Searching crystals of space group Cm that contain arsenic for a target minimum direct gap

Which of 11 crystals of space group Cm that contain arsenic has a minimum direct gap of 1.0 eV, within 0.1 eV? Candidates are calculated one at a time with G0W0@PBE using VASP 6.6.1. The crystal structures were relaxed with PBEsol before these calculations.

For every candidate, the mean atomic mass is already available. The list follows.

```
candidate,mean atomic mass (u)
Ga3AlAs4,67
Al2Ga2SbAsP2,57
Al4Ga2As5P,54
Al2Ga4AsP5,47
Al3GaSb3As,74
HfGeSn2As4,99
Al3InAs3P,56
Al2Ga2As3P,56
AlGa3As2P2,56
Ga4As3P,67
Ga5InAs3P3,65
```

Candidates are chosen with one trend in mind. In earlier results for crystals of space group Cm that contain arsenic, those with a higher mean atomic mass mostly show a smaller minimum direct gap.

1. For Al4Ga2As5P, the first candidate, the minimum direct gap is 1.8 eV.
2. The value exceeds the target. The search moves to a higher mean atomic mass. Al3GaSb3As has 74 u and gives 1.2 eV.
3. This is too high. So a crystal with a higher mean atomic mass is next: HfGeSn2As4, with 99 u. It gives 1.0 eV.

This matches the target of 1.0 eV within the tolerance. The search ends with this crystal.